The task is to bring the volume per atom of Ru (hcp) to 14.367 Å³, within 0.020 Å³, by changing the strain along [1-100] under uniaxial stress. Each run is a GFN1-xTB calculation in tblite 0.8.0. We can only run the calculation at 0, +1.2, +2.4 and +3.6 %. No other settings are available.

The first setting is 0 %. It gives 14.054 Å³.

The last run gives a value that is too low. The next setting follows from the fact that stretching a crystal usually gives it more volume. It is +1.2 %, and it gives 14.159 Å³.

We draw a straight line through the last two results. It meets the target near +3.6 %. We run at +3.6 %, the closest setting, and get 14.373 Å³.

That is within the tolerance, so the search stops here.